Searching crystals that contain gallium for a target formation energy

Search over 13 crystals that contain gallium for a formation energy of -1.77 eV/atom, within 0.03 eV/atom. One PET-OMat-S+D3(BJ) calculation per candidate, run in UPET 0.3.1.

The table lists the volume per atom of each candidate, taken from earlier calculations.

| candidate | structure | volume per atom (Å³) |
|---|---|---|
| Ga4In4Se5S3 | P3m1 | 25.728 |
| AlGaIn2P4 | P-42m | 22.733 |
| YGa2InN4 | Pmm2 | 11.622 |
| Al3Ga5Te8 | P3m1 | 30.024 |
| GaInTe2 | P3m1 | 32.366 |
| Ga2AsP | R3m | 21.524 |
| YSc5GaN7 | Cm | 11.509 |
| SrGaGeH | P3m1 | 18.699 |
| GaInSb2 | P3m1 | 31.958 |
| Ga4TeSe3 | Cm | 25.906 |
| Ga4B3P7 | Cm | 15.959 |
| AlGaS3 | C2/m | 18.650 |
| Ga2InN3 | P3m1 | 12.890 |

In earlier results for crystals that contain gallium, volume per atom and formation energy mostly rise together: a larger volume per atom goes with a higher formation energy. The next candidate is chosen on that basis.

1. YGa2InN4 is calculated first and gives -0.47 eV/atom.
2. To bring the value down, YSc5GaN7 is chosen for its smaller volume per atom (11.509 Å³). Result: -1.78 eV/atom.

The result is close enough to -1.77 eV/atom, and the search ends with this crystal.